**The thickness of a hydrogen-capped film with (001) faces at which Ge (diamond) reaches the wanted ionisation energy**

The question was which thickness of a hydrogen-capped film with (001) faces brings the ionisation energy of Ge (diamond) to 5.629 eV, give or take 0.030 eV. I answered it with r2SCAN runs in the unnamed plane-wave code. We can only run it at 4.3, 5.8, 7.2 and 8.6 Å.

The first run, at 5.8 Å, gave 5.270 eV. The value was too low. With one point I didn't know the direction, so I tried 8.6 Å. That gave 4.944 eV.

That went the wrong way. So I tried 4.3 Å, on the other side. It gave 5.621 eV. This lies within the tolerance of the target. The search took three runs.